**Finding a crystal with a chosen Debye temperature among crystals with the antifluorite structure**

The question in this section is which of 10 crystals with the antifluorite structure has a Debye temperature of 300 K, to within 8 K. The Debye temperature was calculated one candidate at a time with SevenNet-0 in SevenNet. For each of the candidates, the mean nearest-neighbour distance is known from previous calculations. These values are given below.

```
candidate,mean nearest-neighbour distance (Å)
Mg2Sb,2.98
Mg2Pb,3.00
Mg2Sn,2.95
Al2Au,2.63
Al2Ni,2.44
Al2Cu,2.50
Be2Ge,2.36
Mg2Ge,2.78
Fe2Ni,2.35
Cu2Ge,2.45
```

Earlier results for crystals with the antifluorite structure show that those with a larger mean nearest-neighbour distance mostly have a lower Debye temperature, and this was used to guide the choice of candidates.

The search started with Mg2Sb, giving a Debye temperature of 193 K. As this is too low, a crystal with a smaller mean nearest-neighbour distance was needed, and Mg2Ge, at 2.78 Å, gives 305 K. This lies close enough to the target of 300 K, so the search ended with this crystal after two runs.